Which biaxial strain in the (001) plane gives Pt (fcc) a Fermi velocity of 4.377 ×10⁵ m/s, within 0.006 ×10⁵ m/s? Each run is a PBEsol calculation in the unnamed code. The available settings are -1.2, 0, +1.2 and +2.4 %, and no runs can be made at other values.

At −1.2 % the calculation gives 4.393 ×10⁵ m/s. With the first run at one end of the range and its value too high, there is only one direction left to search. +1.2 % comes next and yields 4.313 ×10⁵ m/s. Runs at −1.2 % and +1.2 % enclose the target. The run at 0 % in between gives 4.378 ×10⁵ m/s. This is within the tolerance, so the search ends. By interpolation, 4.377 ×10⁵ m/s exactly would fall at about +0.02 %.

Each run from the text above is listed below in the sequence in which it was done.

| strain (%) | mean Fermi velocity (×10⁵ m/s) |
|---|---|
| −1.2 | 4.393 |
| 1.2 | 4.313 |
| 0 | 4.378 |